Selecting a crystal with a prescribed minimum direct gap from crystals that contain gallium

This section searches 9 crystals that contain gallium for a minimum direct gap of 2.272 eV, with a tolerance of 0.100 eV. Each candidate is calculated in turn with r2SCAN using GPAW. Structural relaxation preceded these calculations and was performed with PBE. Each candidate's mean atomic mass is known in advance and appears in the following table.

```
candidate   structure  mean atomic mass (u)
Al2GaInSb4      P-42m                 90.69
Ga4Sb3P         P-43m                 84.39
GaInO3           Pnma                 46.51
AlGa5In2N8       P3m1                 44.83
AlGaInN3           Cc                 42.26
Al2GaInN4       P-42m                 36.82
AlGaO3            R-3                 28.94
LuGaO3            R32                 58.54
GaInAsP           R3m                 72.61
```

Among crystals that contain gallium, a higher mean atomic mass mostly goes with a smaller value of minimum direct gap, according to earlier results. The search makes use of this. The search starts with AlGaInN3, whose minimum direct gap comes out as 2.017 eV. To raise the value, the next candidate is Al2GaInN4, with a lower mean atomic mass of 36.82 u. Its result is 2.265 eV. With this result the search for a crystal matching 2.272 eV is complete.